Task: find which of 14 crystals that contain nitrogen has a density of 4.817 g/cm³, within 0.100 g/cm³. Density calculated one candidate at a time with rVV10 in the unnamed plane-wave code.

Table of candidates with mean atomic mass, known in advance:

| candidate | mean atomic mass (u) |
|---|---|
| Al2B4PN5 (Cm) | 17 |
| H9C14NO (P2_1/c) | 8 |
| GaB3Sb2N2 (Pmm2) | 47 |
| ScGaBN3 (Amm2) | 28 |
| Ga3InSbN3 (P3m1) | 61 |
| InBN2 (P-3m1) | 38 |
| C8NCl4 (P-1) | 19 |
| H7C14N2F (P-1) | 9 |
| AlB5P2N4 (P3m1) | 17 |
| NiH12C12N2Cl4 (P-1) | 12 |
| H2C9S2Br2N2 (P-1) | 21 |
| GaN (Fmm2) | 42 |
| AlBN2 (C2/m) | 16 |
| AlGaBN3 (Amm2) | 25 |

Earlier results for crystals that contain nitrogen show that a higher mean atomic mass mostly goes with a higher density. This guides the choice of candidates here.

1. First candidate: NiH12C12N2Cl4. Density: 1.833 g/cm³.
2. To bring the result up, GaN is calculated next, with a higher mean atomic mass of 42 u. It gives 4.812 g/cm³.

GaN: 4.812 g/cm³. Meets 4.817 g/cm³. Done after two runs.